The question is at which pressure the volume per atom of NbVO5 (Cm) reaches 12.902 Å³, within 0.060 Å³. Calculations with PBEsol in VASP 6.6.1 answer it. Calculations are available only at 0, 4, 8, 12 and 16 GPa, so the answer must be chosen from these settings.

At 16 GPa, the starting point, the result is 11.817 Å³. The value so far is too low. Since pressure lowers the volume per atom, the next run uses 8 GPa, which gives 12.290 Å³. From a linear estimate based on the last two runs, the target should lie near -2.4 GPa. The run at 0 GPa, the nearest available setting, gives 12.940 Å³. This agrees with the target of 12.902 Å³ within the tolerance, so the search ends after three runs.

All runs discussed so far are collected in the following table in chronological order.

| pressure (GPa) | volume per atom (Å³) |
|---|---|
| 16 | 11.817 |
| 8 | 12.290 |
| 0 | 12.940 |